Search for a target substitution energy among antimony-doped crystals

Which of 10 antimony-doped crystals has a substitution energy of −0.532 eV, within 0.100 eV? To answer this, the substitution energy is computed with MACE-MPA-0, using MACE 0.3.16, for one candidate at a time.

From earlier calculations, the change in volume per atom is known for every candidate. The values are shown below.

```
candidate    crystal structure                      defect  change in volume (%)
Al3CuAs2Se2              P-4m2  Sb-doped, cell of 32 atoms                 1.510
Zn5Cd2Se2S5                R3m  Sb-doped, cell of 42 atoms                 1.739
ZrTiSi4                   Amm2  Sb-doped, cell of 30 atoms                 2.070
Sn3PbTe4                  Cmmm  Sb-doped, cell of 32 atoms                 0.014
La3AlC                   Pm-3m  Sb-doped, cell of 40 atoms                 0.345
Nb2VCN2                  P-6m2  Sb-doped, cell of 24 atoms                 4.019
Ga5BAs6                   Pmm2  Sb-doped, cell of 24 atoms                 2.055
Al4Bi2O9                  Pbam  Sb-doped, cell of 30 atoms                −0.371
Pb6Te2SeS3                P2/m  Sb-doped, cell of 24 atoms                 0.349
YPtBi             half-Heusler  Sb-doped, cell of 24 atoms                −0.825
```

For antimony-doped crystals, earlier results show a general trend: where the change in volume per atom is larger, the substitution energy is mostly higher. This trend guides the choice.

1. Starting with Sb-doped Al4Bi2O9, the search obtains a substitution energy of −0.127 eV.
2. The value exceeds the target. The next choice is Sb-doped YPtBi, which has a smaller change in volume per atom of −0.825 %, and the calculation gives −0.526 eV.

This crystal meets the target of −0.532 eV within the tolerance, and the search ends after two runs.